Calculations with PBE in CP2K are used to identify which of 9 crystals of four elements reaches a formation energy of -1.084 eV/atom, within 0.060 eV/atom, by taking the candidates one at a time.

Below, the candidates are listed together with their mean atomic mass, which is already known.

```
candidate   structure  mean atomic mass (u)
RbPH2O4        P2_1/m                 22.81
GaAuGeSe4         I-4                 93.60
Hf4V2C3N3          Pm                 74.49
HfGe2SnO8        C222                 47.54
Zr2Nb3C2N3       I4mm                 52.72
Ti2TaNbSi4       Pmmm                 60.24
CsLuSn2O6       I-42m                 64.13
NaLiCO3          C2/m                 14.99
TaInSn2O6      P4/mmm                 62.92
```

Among crystals of four elements, a higher mean atomic mass has mostly gone together with a higher formation energy in earlier results, and the search uses this to decide which candidate to try.

1. We start with RbPH2O4, for which the calculation gives -1.800 eV/atom.
2. Because the last value is too low, the next candidate should have a higher mean atomic mass. Zr2Nb3C2N3, at 52.72 u, is chosen and yields -1.058 eV/atom.

This crystal is therefore the one the search was looking for.